Calculations with PBE+U in VASP 6.6.1 are run on 10 crystals of space group Cmcm, one after the other, until one has a formation energy of -3.275 eV/atom within 0.080 eV/atom. For each candidate, the mean atomic mass is known in advance. The values are:

```
candidate   mean atomic mass (u)
Na3Fe2O4                    27.2
GdAl10Ru2                   48.4
Cr2AlF9                     25.2
SrCrGe2O7                   36.1
Rb3MnNiO4                   48.2
RbMnPbF7                    48.1
CrCd2PO6                    40.4
Co2BiNO6                    43.7
Na2Nb2MnO7                  33.2
SrMn2Si2O7                  30.5
```

Earlier results for crystals of space group Cmcm show that those with a higher mean atomic mass mostly have a higher formation energy. This guides the choice.

Rb3MnNiO4 is calculated first. The formation energy is -1.536 eV/atom. Too high. Next is SrMn2Si2O7, whose mean atomic mass is lower at 30.5 u. The result is -2.936 eV/atom. To bring the value down, a crystal with a lower mean atomic mass is chosen. This is Na3Fe2O4 (27.2 u), which gives -1.594 eV/atom. This goes against the rule of thumb: Na3Fe2O4 moved the value away from the target. So the mean atomic mass alone does not decide it. We continue. To bring the value down, a crystal with a lower mean atomic mass is chosen. This is Cr2AlF9 (25.2 u), which gives -3.319 eV/atom. This crystal matches the target. No further candidates are needed.